The task is to find, among 11 films that contain tellurium, a crystal whose ionisation energy is 6.466 eV within 0.050 eV. We use PBE0@PBE in GPAW and calculate one candidate after the other. The structures used here come from an earlier relaxation with PBE.

The table below lists the band gap for each candidate, taken from earlier calculations.

```
candidate,crystal structure,film,band gap (eV)
HfGeTe4(110),Cmc2_1,7.7 Å,1.6
MgTe(10-10),P6_3mc,12.0 Å,3.4
Zn2TeSe(11-20),R3m,8.4 Å,3.2
Cd3TeSeS(100),Imm2,8.9 Å,2.6
Pb5TeS4(100),C2/m,12.4 Å,2.0
Cd2TeS(11-20),R3m,4.4 Å,3.5
Ga4TeSe5(010),–,"12 Å, Te at the surface",2.7
GeTe(11-20),R3m,12.7 Å,1.6
CdGe2Te3(11-20),–,"13 Å, Cd at the surface",1.5
MgHgTeSe(11-20),R3m,13.5 Å,2.3
KNaTe(001),Pnma,18.8 Å,3.2
```

To choose the next candidate, we use a trend seen in earlier results for films that contain tellurium: those with a larger band gap mostly have a higher ionisation energy.

Our first run is for Pb5TeS4(100), which gives 5.322 eV. The value is too low, so we choose Zn2TeSe(11-20), which has a larger band gap of 3.2 eV. The calculation gives 6.401 eV. That is too low, so the next candidate should have a larger band gap: MgTe(10-10), with 3.4 eV. It gives 6.501 eV. The result is within the tolerance, and this crystal is the one the search was after.